Screening of crystals of space group Amm2 that contain sulfur for a target band gap

Which of 9 crystals of space group Amm2 that contain sulfur has a band gap of 1.599 eV, within 0.080 eV, is examined here with r2SCAN in GPAW, the band gap being calculated for one candidate at a time.

As a starting point, the mean nearest-neighbour distance of each candidate, as determined in earlier calculations, is shown below.

```
candidate	mean nearest-neighbour distance (Å)
Li5PS4Cl2	2.2323
ZnHg3TeSe2S	2.5847
ZnCd3Te3S	2.6430
Mg4TeS3	2.4963
Zn4TeS3	2.3685
Mg3ZnTeSe2S	2.5304
Mg2Zn2TeS3	2.4217
Ga2In6Te7S	2.8291
AlGaIn6S8	2.4793
```

For crystals of space group Amm2 that contain sulfur, it is known from earlier results that the band gap is mostly smaller where the mean nearest-neighbour distance is larger. This relation served as a guide in the search. The search is begun with ZnCd3Te3S, giving 0.439 eV. The result lies below the target. Accordingly, Mg2Zn2TeS3, whose mean nearest-neighbour distance of 2.4217 Å is smaller, is calculated next and gives 1.579 eV. This crystal is therefore the one that was sought, and the search was concluded after two runs.